A search was made among 11 hydrogen-doped crystals for a substitution energy of 2.2 eV, within 0.1 eV, with each candidate calculated in turn using PBE in VASP 6.6.1. Previously calculated values of the change in volume per atom for the candidates were as follows.

| candidate | crystal structure | defect | change in volume (%) |
|---|---|---|---|
| LiTiO2 | P4/mmm | H-doped, cell of 32 atoms | 0.518 |
| YAuO2 | P6_3/mmc | H-doped, −1.5% biaxial strain in the (0001) plane, cell of 32 atoms | -1.310 |
| SiC | Pmm2 | H-doped, +2.4% biaxial strain in the (010) plane, cell of 32 atoms | -0.441 |
| Ca3SnO | Pm-3m | H-doped, cell of 35 atoms | 1.064 |
| CoNiO2 | R-3m | H-doped, cell of 28 atoms | -1.818 |
| Al2O3 | R-3c | H-doped, cell of 40 atoms | 1.006 |
| ZnCr2O4 | I4_1/amd | H-doped, cell of 28 atoms | -0.702 |
| Hf4CN3 | Pm-3m | H-doped, cell of 32 atoms | 0.051 |
| YNbO4 | P2/c | H-doped, cell of 24 atoms | 0.031 |
| CrF3 | R-3c | H-doped, cell of 32 atoms | -0.700 |
| HfN | rock salt | H-doped, cell of 32 atoms | -0.081 |

The choice of candidates was guided by earlier results for hydrogen-doped crystals, in which the substitution energy was mostly higher where the change in volume per atom was larger.

The search began with H-doped LiTiO2, which gave a substitution energy of 5.1 eV.

Being too high, the result led to the choice of H-doped ZnCr2O4, a crystal with a smaller change in volume per atom of -0.702 %, which yielded 4.6 eV.

As the value exceeded the target, the next candidate was H-doped CoNiO2, whose change in volume per atom was smaller at -1.818 %. The result was 2.2 eV.

With this result the search was complete, as the crystal met the target.